At which pressure does the change in volume per atom of ZrGeO4 (Cmmm) reach -0.7 %, within 0.1 %? Calculations with PBEsol in VASP 6.6.1 answer this. The settings available for runs are 1.5, 3, 4.5 and 6 GPa, and no others.

We start at 6 GPa. The result is -2.6 %.

The first run sat at the edge of the available settings. Its value came out too low. All remaining candidates lie on one side, and 4.5 GPa is next. It yields -2.0 %.

Drawing a straight line through the last two results gives about 1.2 GPa. The nearest setting we can use is 1.5 GPa. There the value is -0.7 %.

This is within the tolerance of the target, -0.7 %. The search ends here, after three runs.

The table gives each run in the sequence in which it was done.

```json
[
  {"pressure (GPa)": 6, "change in volume (%)": -2.6},
  {"pressure (GPa)": 4.5, "change in volume (%)": -2.0},
  {"pressure (GPa)": 1.5, "change in volume (%)": -0.7}
]
```